Which of the 9 crystals that contain tantalum has a Young's modulus of 373.7 GPa, within 10.0 GPa? To answer this, candidates were calculated one after another with PET-MAD-S 1.6 in UPET. Earlier calculations provide the formation energy of each candidate. These are collected in the following table.

```json
[
  {"candidate": "Ta2Si3Ge (P4mm)", "formation energy (eV/atom)": -0.29},
  {"candidate": "TiTa2Si6 (C222)", "formation energy (eV/atom)": -0.49},
  {"candidate": "Ta2VN3 (P-6m2)", "formation energy (eV/atom)": -1.34},
  {"candidate": "TaPtSi2 (Pmn2_1)", "formation energy (eV/atom)": -0.41},
  {"candidate": "TaNb5Sb6 (Cm)", "formation energy (eV/atom)": -0.16},
  {"candidate": "TaW2Mo3 (P4/mmm)", "formation energy (eV/atom)": -0.08},
  {"candidate": "TaWMo4P6 (Pmm2)", "formation energy (eV/atom)": -0.68},
  {"candidate": "Sc2TaVAl2As2 (Pm)", "formation energy (eV/atom)": -0.46},
  {"candidate": "TaNb3C4 (Cmmm)", "formation energy (eV/atom)": -0.71}
]
```

The selection relied on a trend seen in earlier results for crystals that contain tantalum, in which a higher formation energy usually accompanies a lower Young's modulus.

The initial candidate was TaNb5Sb6, whose Young's modulus came out at 131.8 GPa. To raise the value, a candidate with a lower formation energy was selected. TaNb3C4, with -0.71 eV/atom, gave 306.0 GPa. The result lies below the target. The next candidate, Ta2VN3, has a lower formation energy (-1.34 eV/atom) and gave 558.8 GPa. The search was therefore concluded without a match. The results, taken together with the guiding rule, place the formation energy of the sought crystal between -1.34 eV/atom and -0.71 eV/atom, whereas no remaining candidate lies in that interval. Of the crystals examined, TaNb3C4 came nearest, with 306.0 GPa.